The target is a substitution energy of 1.1 eV within 0.1 eV. Candidates are 10 iodine-doped crystals, calculated successively with r2SCAN+rVV10 in VASP. Each candidate's distance to the site's neighbours, taken from earlier calculations, is listed in the table.

```
candidate    crystal structure                     defect  mean distance to neighbours (Å)
Ge2Sb4Te7Se                 Pm  I-doped, cell of 28 atoms                           3.1788
Sc4GeTe7                 P-3m1  I-doped, cell of 36 atoms                           3.1786
WTe2                  P6_3/mmc  I-doped, cell of 24 atoms                           2.7856
WMoTe4                   P-6m2  I-doped, cell of 24 atoms                           2.7882
TaWSe2S2                  P3m1  I-doped, cell of 24 atoms                           2.7625
Ge8Se7S                     Pm  I-doped, cell of 32 atoms                           2.9976
SnSb2Te4                  R-3m  I-doped, cell of 28 atoms                           3.2172
GeS                       Pnma  I-doped, cell of 32 atoms                           2.9461
NbW3Se8                  P-6m2  I-doped, cell of 36 atoms                           2.8083
Mo4Te7Se                  P3m1  I-doped, cell of 36 atoms                           2.7857
```

Guided by earlier results, in which iodine-doped crystals with a larger distance to the site's neighbours mostly show a lower substitution energy, the search proceeds accordingly.

First, I-doped SnSb2Te4 is calculated: 0.2 eV. To raise the result, the next candidate has a smaller distance to the site's neighbours: I-doped GeS at 2.9461 Å, yielding 1.5 eV. The linear estimate is a distance to the site's neighbours of about 3.0295 Å. I-doped Ge8Se7S, whose distance to the site's neighbours is 2.9976 Å, comes nearest and gives 1.1 eV. This crystal meets the target of 1.1 eV, ending the search after three runs.